Selecting from crystals of space group P4/mmm by longitudinal speed of sound

Among 8 crystals of space group P4/mmm, we seek one with a longitudinal speed of sound of 5.53 km/s (within 0.09 km/s). Candidates are calculated singly, with LDA in the unnamed code, until one meets this. The mean atomic mass of each candidate is known already. The values are these:

```
candidate   mean atomic mass (u)
ZrTiN2                        42
Mn4Co3Pt                      74
CaTi2PbO6                     44
Sc2AlCo                       44
Ba2TiRuO6                     52
CaSn2PbO6                     58
Mn2FeNi                       56
Ge2SnPbSe4                    98
```

Within crystals of space group P4/mmm, earlier calculations suggest that a higher mean atomic mass usually comes with a lower longitudinal speed of sound. That tendency guides which candidate is tried next. First, Sc2AlCo is calculated, giving 5.98 km/s. As the result lies above the target, the next choice is Ba2TiRuO6, with a higher mean atomic mass of 52 u. It gives 7.12 km/s. This goes against the rule of thumb: Ba2TiRuO6 lies further from the target than before. Mean atomic mass is therefore not all that matters, and we carry on. Since the value exceeds the target, the next candidate should have a higher mean atomic mass. This is Mn4Co3Pt, at 74 u, which yields 5.53 km/s. This is the crystal that was sought, so the search stops after three runs.